This section finds the share of Os replaced by Fe at which In3Os (P4_2/mnm) has a lattice parameter a of 7.107 Å, within 0.010 Å. The runs use PET-OMat-S in UPET. Values can be obtained at 0, 25, 50 and 100 %, but not in between.

At 100 %, the first run gives 6.866 Å.

The opening run used the extreme setting at one end. Its result was too low. So the search moves inward to 50 %. This gives 6.974 Å.

The direction was right, but the step was too small. A run further on, at 25 %, gives 7.043 Å.

A linear estimate from the last two runs puts the target near 2 %. The closest available setting is 0 %, which gives 7.111 Å.

With this, the target is reached. Four runs were needed in total.